We want the share of I replaced by Br that brings the ionisation energy of Na2ReI6 (single layer) to 7.136 eV, allowing 0.030 eV either way. Calculations with HSE06 in VASP settle this. For the structures, we relied on a prior relaxation with PBEsol. Calculations are only available at the following settings: 0, 33.3, 50, 83.3 and 100 %.

At 83.3 %, the first run gives 7.343 eV. We are above the target but do not yet know which way to go, so we also run at 100 %. That gives 7.523 eV. A linear estimate based on the last two runs gives about 64 %. The closest available choice is 50 %, which yields 7.155 eV. This is close enough to the target of 7.136 eV, and the search ends after three runs.